The target is a volume per atom of 26.9 Å³ for MgSe (wurtzite), within 0.1 Å³. The corresponding biaxial strain in the (11-20) plane is located by a sequence of PBEsol calculations in VASP 6.6.1. Only the settings 0, +1.5, +3 and +4.5 % are accessible to the calculations.

Starting at 0 %, the calculation returns 26.1 Å³. The current value is too low. It is known that stretching a crystal usually gives it more volume. The search therefore moves to +1.5 %, which yields 26.5 Å³. A straight line through the last two runs reaches the target at about +3.0 %. The nearest available setting, +3 %, gives 26.9 Å³. Since this is within the tolerance, the search terminates here, having required three runs.